Let me now determine at which pressure the volume per atom of YAl2Si2 (P-3m1) equals 18.8 Å³ to within 0.1 Å³. I calculate it with PBE, running Quantum ESPRESSO 7.5. I can only run the calculation at 0, 2, 4, 6 and 8 GPa, so I will restrict the search to these settings.

Starting at 0 GPa, I find 20.1 Å³. I have a value that is too high. Because pressure lowers the volume per atom, the next setting to try is 4 GPa, and it yields 19.2 Å³.

A straight line through the last two runs reaches the target at about 5.8 GPa. The nearest setting available is 6 GPa, which gives 18.8 Å³. This is close enough to the target of 18.8 Å³, and the search ends after three runs.